This search looks for the share of Sn replaced by Se that gives SnS2 (P6_3mc) a lattice parameter a of 3.727 Å, within 0.001 Å. All runs use rVV10 in VASP 6.6.1. The available settings are 0, 5.56, 12.5 and 25 %. No others can be run.

The search starts at 5.56 %, which gives 3.734 Å.

Above target. With one point the trend is unknown, so 0 % is tried next. Result: 3.740 Å.

The last two points on a straight line give about 12.0 % for the target. The run goes to 12.5 %, the nearest option, and gives 3.727 Å.

This is close enough. The search is complete after three runs.